I looked for the shear strain between [1-100] and [11-20] that brings the band gap of GaS (P6_3mc) to 2.11 eV, within 0.01 eV, using HSE06@PBE in GPAW. The crystal structures were relaxed beforehand with a different method, PBE+D3(BJ). For reference, the setup only allows runs at 0, +1.12, +2.25 and +3.38 %.

At 0 %, the first calculation comes out at 2.24 eV. Since the first run used an extreme setting and its value was too high, the search can only move one way from there. The next run, with +2.25 %, gave 2.14 eV.

From the last two runs, a linear estimate gives about +2.9 %. The next run is at +3.38 %, the closest setting available, and it gives 2.09 eV. That's where the search stops, with no setting inside the tolerance. The target, 2.11 eV, lies between what +2.25 % and +3.38 % give, and those two are neighbours. +3.38 % is the closer of the pair at 2.09 eV, and linear interpolation puts the crossing near +2.9 %.